Question: at which biaxial strain in the (0001) plane does the mean nearest-neighbour distance of Ta2C (CdI2 type) come to 2.201 Å, within 0.002 Å? I answer it with PBEsol calculations in Quantum ESPRESSO. My choice is limited to -2.4, -1.2, 0, +1.2 and +2.4 %.

At 0 % the result is 2.178 Å. So far the result is too low. I know that stretching a crystal usually moves its atoms apart. That points to +2.4 %, and there I got 2.200 Å. This is close enough to 2.201 Å. The search ends after two runs.